Identifying a crystal with a target change in volume per atom among bismuth-doped crystals that contain germanium

Which of 13 bismuth-doped crystals that contain germanium has a change in volume per atom of 3.01 %, within 0.20 %? We calculated the change in volume per atom with r2SCAN in VASP, one candidate at a time.

For each candidate, the distance to the site's neighbours is already available from earlier calculations and is given in the table below.

```
candidate    crystal structure                      defect  mean distance to neighbours (Å)
Si3GeC2                   C222  Bi-doped, cell of 24 atoms                             2.49
Sr3GeO5                  P-43m  Bi-doped, cell of 36 atoms                             2.09
ThRu2Ge2                I4/mmm  Bi-doped, cell of 25 atoms                             2.68
Si2GeC                    P3m1  Bi-doped, cell of 36 atoms                             2.53
W4Si5Ge3                  Amm2  Bi-doped, cell of 36 atoms                             2.77
Si7Ge3Sn2                 P3m1  Bi-doped, cell of 36 atoms                             2.66
Ge2SnTe3                    Cm  Bi-doped, cell of 24 atoms                             3.21
Ge3N4                   P6_3/m  Bi-doped, cell of 28 atoms                             2.14
Si3GeO8                   Cmmm  Bi-doped, cell of 24 atoms                             2.28
Si2Ge3C                     Cm  Bi-doped, cell of 36 atoms                             2.31
Si4Ge3Sn2C3               P3m1  Bi-doped, cell of 36 atoms                             2.42
SiGeSn                    P3m1  Bi-doped, cell of 36 atoms                             2.76
SiGe3C4                  P-43m  Bi-doped, cell of 32 atoms                             2.27
```

For bismuth-doped crystals that contain germanium, earlier results indicate that the change in volume per atom is mostly smaller where the distance to the site's neighbours is larger. The search made use of this relation.

1. The calculation for Bi-doped Si7Ge3Sn2, taken first, gives 0.71 %.
2. Since the result is too low, Bi-doped Si2GeC, whose distance to the site's neighbours is smaller at 2.53 Å, was calculated next, giving 2.42 %.
3. A straight line through the two most recent results meets the target at a distance to the site's neighbours near 2.49 Å. The nearest remaining candidate, Bi-doped Si3GeC2 with 2.49 Å, gives 2.84 %.

This crystal thus satisfies the target of 3.01 % within the tolerance and is the one sought.